### Looking through crystals of space group I4/mmm for a given volume per atom

I used CHGNet 0.3.0 in the chgnet package to find which of 9 crystals of space group I4/mmm reaches a volume per atom of 15.174 Å³. The tolerance was 0.200 Å³, and each run covered one candidate. The mean atomic mass is already known for each candidate. Here it is:

| candidate | mean atomic mass (u) |
|---|---|
| Ti3NbN4 | 37 |
| YNi2B2C | 40 |
| K2La2Hf3O10 | 62 |
| MgC2 | 16 |
| Nb4N3 | 59 |
| Sr2SnO4 | 51 |
| TaAl2 | 78 |
| Nb2Se5 | 83 |
| LaFe2Si2 | 61 |

Among crystals of space group I4/mmm, a higher mean atomic mass mostly goes with a larger volume per atom. That is what earlier results show. It guided my choice here.

MgC2 came first. Its volume per atom is 12.308 Å³. This falls short. Ti3NbN4 has a higher mean atomic mass, 37 u, so I tried it next. It gives 9.960 Å³. Ti3NbN4 took the result further from the target. That shows the mean atomic mass is only a rough guide. Since the value was below the target, the search moved to a higher mean atomic mass with Sr2SnO4, at 51 u, which gave 15.358 Å³. That settles it, after three runs in total.